## Finding the biaxial strain in the (0001) plane that gives Zn4CdSe3S2 (R3m) a chosen density

For Zn4CdSe3S2 (R3m) I look for the biaxial strain in the (0001) plane at which the density comes to 5.100 g/cm³, within 0.020 g/cm³, using Stillinger-Weber calculations in LAMMPS 22 Jul 2025. The runs I have available cover -2.4, -1.2, 0, +1.2 and +2.4 % and nothing in between.

To start, I take -1.2 % and get 5.032 g/cm³. The current result is too low. I use the fact that stretching a crystal usually lowers its density, so -2.4 % is the natural next step. It gives 5.111 g/cm³. That meets the target 5.100 g/cm³ within the tolerance, and I stop. Interpolating between the runs, I would expect exactly 5.100 g/cm³ at about -2.23 %.